### Target basal-plane Drude plasma energy within crystals that contain platinum

Goal: find which of 9 crystals that contain platinum has a basal-plane Drude plasma energy of 4.3 eV, within 0.1 eV. The basal-plane Drude plasma energy is calculated for one candidate at a time with r2SCAN in VASP. Earlier calculations give the volume per atom of every candidate:

```
candidate  structure  volume per atom (Å³)
Al4CuPt         I422                 15.23
Ti2AlPt         P3m1                 16.06
AuPt          P4/mmm                 16.37
Cu2Pt         I4/mmm                 12.80
Pt2W          I4/mmm                 15.55
PtGe        wurtzite                 18.09
TaPt2         I4/mmm                 16.20
PtRh          P4/mmm                 14.54
PdPt          P4/mmm                 15.11
```

Among crystals that contain platinum, a larger volume per atom has mostly gone with a lower basal-plane Drude plasma energy in earlier results, so that guides which candidate to try.

The first candidate is Cu2Pt. Its basal-plane Drude plasma energy comes out as 7.5 eV.

That is too high, so the next candidate should have a larger volume per atom: Al4CuPt, with 15.23 Å³, which gives 7.2 eV.

Since the value is too high, AuPt is tried next for its larger volume per atom of 16.37 Å³. It gives 7.3 eV.

Against the rule of thumb, AuPt moved the result away from the target. So the volume per atom is not the only factor. Searching on. Since the value is too high, PtGe is tried next for its larger volume per atom of 18.09 Å³. It gives 4.3 eV.

That matches the target of 4.3 eV within the tolerance. Search done after four runs.